# The density of states near the Fermi level of crystals that contain tungsten: selecting a candidate with a desired value

The aim here is to identify, among 14 crystals that contain tungsten, a crystal whose density of states near the Fermi level equals 0.397 states/eV per atom within 0.030 states/eV per atom. Candidates are calculated one after another with LDA (VWN) in FLEUR MaX-R8.1. The geometries were not optimised in this step, having previously been relaxed with r2SCAN. The following table lists the candidates together with their known mean atomic mass.

```
candidate  structure  mean atomic mass (u)
TiWSi2Ge2       F222                 72.19
Zr4WC5          R-3m                 60.88
W2C             Pnnm                126.56
VWSiC           Pmm2                 68.72
W2MoSi6         Fmmm                 70.24
WMoSiC          Pmm2                 79.97
W2C        CdI2 type                126.56
VW2Si6          Fmmm                 65.24
TaW             Cmmm                182.39
WMoSi2Ge2         Cm                 80.20
TiW3            Ama2                149.85
Nb4W5          P-3m1                143.42
TaW3Si5           Cm                 96.99
WSi2          I4/mmm                 80.00
```

The choice is guided by a trend in earlier results for crystals that contain tungsten: those with a higher mean atomic mass mostly show a higher density of states near the Fermi level.

WMoSi2Ge2 is calculated first and gives 0.147 states/eV per atom. The result lies below the target. A candidate with a higher mean atomic mass is therefore selected, namely W2C (CdI2 type), at 126.56 u, and its calculation yields 0.472 states/eV per atom. To lower the result, the search moves to a lower mean atomic mass, selecting TaW3Si5 (96.99 u). The value obtained is 0.379 states/eV per atom. With this value, the crystal meets the target of 0.397 states/eV per atom and the search is complete after three runs.